Finding the biaxial strain in the (0001) plane that gives Zr3Ge3N8 (R3) a desired band gap

This section seeks the biaxial strain in the (0001) plane at which Zr3Ge3N8 (R3) attains a band gap of 2.284 eV, to within 0.020 eV, using PBEsol as implemented in SIESTA 5.4.2. Before these calculations were carried out, the crystal structures had been relaxed with a different method, r2SCAN. Calculations are available only at -2, -1, 0, +1 and +2 %, so the answer can be given only in terms of these settings.

At +2 %, the initial run produces 1.937 eV. The opening run used a setting at the limit of the range, and its value turned out to be too low. This left only one side of the range open, so the search moved on to +1 %, where the value was 2.069 eV. A linear estimate from the two latest runs gives about -0.6 % for the target, and the nearest available setting, -1 %, produces 2.220 eV. The last two runs, joined by a straight line, suggest that the target lies at about -1.8 %. The next run therefore uses -2 %, the nearest setting available, and gives 2.296 eV. No further calculation is required, as this result already lies within the tolerance.